I search for the pressure at which the lattice parameter a of ZnS (P6_3mc) comes to 3.783 Å, accepting a deviation of 0.003 Å. Each run is an r2SCANh calculation in VASP. Runs are only possible at 0, 1.5, 3 and 4.5 GPa.

Starting at 0 GPa, I get 3.807 Å. With the value too high, I use the fact that pressure usually shortens the lattice parameters and pick 1.5 GPa next. This gives 3.785 Å. I am now within the tolerance of the target and stop after two runs.